Here I looked for the pressure that gives Ti3AlC (Pm-3m) a volume per atom of 13.880 Å³, allowing a deviation of 0.020 Å³. All runs used PBEsol in VASP 6.6.1. Since the calculations can only be done at 0, 2, 4 and 6 GPa, the question really comes down to which of these settings gets closest.

A first run at 0 GPa gives 14.204 Å³.

The current result is too high, and pressure lowers the volume per atom. Putting those two together, the next setting to try was 4 GPa. It gave 13.875 Å³.

This result is within the tolerance, which ends the search.